### Finding the share of Se replaced by Te that gives WSe2 (P6_3/mmc) a chosen maximum zone-centre vibration frequency

At what share of Se replaced by Te does the maximum zone-centre vibration frequency of WSe2 (P6_3/mmc) come to 279.13 cm⁻¹, within 3.00 cm⁻¹? I answered this with r2SCAN+rVV10 calculations in the unnamed code. Only a fixed set of settings was available for the calculations, namely 0, 12.5, 62.5, 75 and 100 %, so the answer has to be one of these.

I started at 0 %, which gives 310.16 cm⁻¹. The first run used the setting at one end of the available range, and the value it gave was too high. This meant that only the settings on one side of it were left to try, so the next run used 12.5 %, which gave 306.29 cm⁻¹. The last step went the right way but not far enough, so the next run was further on, at 75 %. It gives 266.97 cm⁻¹. A linear estimate from the last two runs puts the target at roughly 56 %, so the next run was at 62.5 %, the closest setting available. It gives 280.27 cm⁻¹. Since this is within the tolerance, the search stopped at this point, having taken four runs.